Target: a density of 10.74 g/cm³ for TaCd3 (Cu3Au type), with a tolerance of 0.01 g/cm³. The setting to vary is the biaxial strain in the (001) plane, and the calculations use PBE in VASP. The settings available for the runs are -1, -0.5, 0, +0.5 and +1 %, and no others.

Run one is at 0 %. It gives 10.83 g/cm³. Our value is too high, and stretching a crystal usually lowers its density. The search therefore moves to +0.5 %, where we get 10.78 g/cm³. From the last two runs, a linear estimate points to +0.90 %. Rounding to the nearest available setting, we run at +1 % and obtain 10.74 g/cm³. The value lies within the tolerance of the target, so no further runs are needed.